The aim is to find the strain along [11-20] under uniaxial stress giving K3SbSe4 (R3c) a volume per atom of 31.655 Å³, accurate to 0.010 Å³. Each run is a PBEsol calculation in VASP 6.6.1. The set of possible runs is fixed: -1.5, -0.75, 0, +0.75 and +1.5 %.

The search begins with a run at 0 %, giving 31.512 Å³. So far the result is too low, and we know that stretching a crystal usually gives it more volume. That points to +1.5 % as the next setting. It gives 31.660 Å³. This meets the target of 31.655 Å³ within the tolerance, so no further runs are needed.